I search 14 crystals of four elements for a formation energy of -2.58 eV/atom, allowing 0.10 eV/atom. One candidate at a time, I compute the formation energy with PBE+rVV10L in VASP.

The table below shows the mean nearest-neighbour distance for every candidate, taken from earlier calculations.

```
candidate           mean nearest-neighbour distance (Å)
Sr2TiRuO6 (I4/m)                                  2.112
NbWMo2Ge8 (Pmmm)                                  2.712
TaNbMoP3 (P-6)                                    2.498
TaWTe2Se2 (P3m1)                                  2.644
Sr2HfTiO6 (P4mm)                                  2.145
Ba2Ag2BiAs (P-6m2)                                3.032
WMoTe2Se2 (P3m1)                                  2.611
GeBi2Te2Se2 (R3m)                                 2.950
Sr2ZrTiO6 (P4mm)                                  2.121
AlBAsN (R3m)                                      1.800
Ca2HfRuO6 (I4/m)                                  2.087
ZnCrGaFe (P4mm)                                   2.569
ReWTe2Se2 (P3m1)                                  2.601
Li2TiCu2S4 (Cm)                                   2.315
```

Among crystals of four elements, a larger mean nearest-neighbour distance has mostly gone with a higher formation energy in earlier results, and this guides my choice.

For TaNbMoP3, my first candidate, I obtain -0.90 eV/atom. The result is above the target. Next I try Ca2HfRuO6, whose mean nearest-neighbour distance is smaller (2.087 Å), and obtain -2.64 eV/atom. That matches the target of -2.58 eV/atom within the tolerance, so I stop here.